Biaxial strain in the (001) plane at which GaInAs2 (P-4m2) attains the wanted mean nearest-neighbour distance

Sought is the biaxial strain in the (001) plane at which GaInAs2 (P-4m2) has a mean nearest-neighbour distance of 2.5535 Å, within 0.0010 Å. Calculations with SevenNet-l3i5 in SevenNet 0.13.0 are used. Results can be obtained at -1.5, -0.75, 0, +0.75 and +1.5 % and at no intermediate or additional settings.

The calculation at 0 % yields 2.5573 Å. It is known that stretching a crystal usually moves its atoms apart. With the current value too high, -0.75 % was therefore chosen next, and 2.5502 Å was obtained. The target of 2.5535 Å is bracketed by the adjacent settings -0.75 % and 0 %, neither of which is close enough. The best available result is therefore 2.5502 Å, from -0.75 %. A straight line between the two results reaches 2.5535 Å at approximately -0.40 %.